**Identifying one of the crystals that contain tin with a specified volume per atom**

Of 10 crystals that contain tin, the one whose volume per atom equals 9.523 Å³ to within 0.800 Å³ is to be identified. Calculations are done singly, with PET-MAD-S 1.6 using UPET.

For all candidates, the mean atomic mass is available in advance. The values are as follows.

| candidate | structure | mean atomic mass (u) |
|---|---|---|
| SiSnP2 | I-42d | 52 |
| SrSc2SnO6 | R32 | 39 |
| CuAgAuSn | P3m1 | 122 |
| Cu2HgSnSe4 | I-4 | 95 |
| Ti5SnN6 | C2/m | 37 |
| SnPbSe2 | P4/mmm | 121 |
| SnPb2SeS2 | P3m1 | 113 |
| SiSn3 | P-4m2 | 96 |
| SrInSn | P6_3/mmc | 107 |
| Hf3SnO8 | Pmm2 | 65 |

Earlier results for crystals that contain tin show that those with a higher mean atomic mass mostly have a larger volume per atom. This trend guides the choice of candidates here.

1. The search began with Cu2HgSnSe4. Its volume per atom came out as 24.740 Å³.
2. The result exceeds the target. The next candidate is therefore Ti5SnN6, whose mean atomic mass is lower at 37 u. Its result was 10.081 Å³.

This identifies the crystal in question, and no further candidates were examined.